For Ga5In2As7 (R3m), the biaxial strain in the (0001) plane was sought at which the density equals 5.299 g/cm³ to within 0.010 g/cm³, using UPET with PET-OMAD-S. Only the settings -1, 0, +1 and +2 % can be used for the runs.

The first run, at +2 %, gave 5.226 g/cm³. As the result is too low and stretching a crystal usually lowers its density, the search was moved accordingly. With 0 %, 5.381 g/cm³ was obtained. A straight line through the last two runs reaches the target at about +1.1 %. The nearest available setting, +1 %, gave 5.304 g/cm³. The target of 5.299 g/cm³ is thereby met within the tolerance, and the search was stopped.